# Finding a target Young's modulus among crystals that contain titanium

The question was which of 12 crystals that contain titanium had a Young's modulus of 121 GPa, within 7 GPa. We calculated the Young's modulus one candidate at a time, with r2SCAN in the unnamed plane-wave code. Earlier calculations gave the formation energy of each candidate. The table lists them.

| candidate | structure | formation energy (eV/atom) |
|---|---|---|
| TiAlCu2 | P4mm | −0.215 |
| Ti2Al5Mo | P4/mmm | −0.368 |
| TiSnP2N6 | Imm2 | −0.517 |
| Ba3CaTi4O12 | Im-3m | −3.390 |
| Ti2N | rutile | −1.469 |
| Ti2GeSnO8 | Pmmm | −2.541 |
| Ti2C | Fd-3m | −0.796 |
| Ti3Cu2Mo | P4/mmm | −0.093 |
| TiNbB4 | P6/mmm | −0.954 |
| KLaTi2O6 | Fm-3m | −3.303 |
| BaSrHfTiO6 | P4/nmm | −3.513 |
| Ti3Ru2 | I4/mmm | −0.700 |

Earlier results for crystals that contain titanium showed a pattern. Those with a higher formation energy mostly had a lower Young's modulus. This guided the choice.

A first calculation on Ti2C gave a Young's modulus of 206 GPa.

Above the target. A crystal with a higher formation energy was needed. We took TiAlCu2 (−0.215 eV/atom), which gave 133 GPa.

We drew a straight line through the last two results. It reached the target at a formation energy of about −0.119 eV/atom. The closest remaining candidate was Ti3Cu2Mo (−0.093 eV/atom). It gave 114 GPa.

This was the one. It met the target of 121 GPa, and the search ended after three runs.